# Setting the density of Si3Ge6SnPb2 (P31m) by biaxial strain in the (0001) plane

At which biaxial strain in the (0001) plane does the density of Si3Ge6SnPb2 (P31m) come to 5.768 g/cm³, within 0.010 g/cm³? Calculations with PBEsol in the unnamed code answer this. The set of permitted settings is -2.4, -1.6, -0.8 and 0 %. Runs outside this set are not possible.

The search starts at -2.4 %, which gives 5.922 g/cm³.

The current value is too high. Since stretching a crystal usually lowers its density, the next run uses -0.8 %. It gives 5.774 g/cm³.

The result meets the target of 5.768 g/cm³ within tolerance. The search ends after two runs.